The study seeks the biaxial strain in the (0001) plane at which Zn2TeS (P3m1) has a bulk modulus of 54.98 GPa, within 0.70 GPa. We run PBEsol in Quantum ESPRESSO to find it. Runs are available at 0, +1, +2 and +3 % and at no other setting.

At 0 %, the first calculation yields 60.59 GPa. The opening run at the edge of the range returns a value above the target. That leaves settings on one side only, and +1 % comes next, with a result of 56.86 GPa. Still short of the target, we push on in the same direction to +3 %, which gives 49.79 GPa. A straight line through the two latest points meets the target near +1.5 %. At +2 %, the closest available setting, we obtain 53.28 GPa. Between +1 % and +2 %, two adjacent settings, the result passes through 54.98 GPa. Neither setting comes within the tolerance, and the search ends here. +2 % lies closest with 53.28 GPa. A straight line through both results meets the target at about +1.5 %.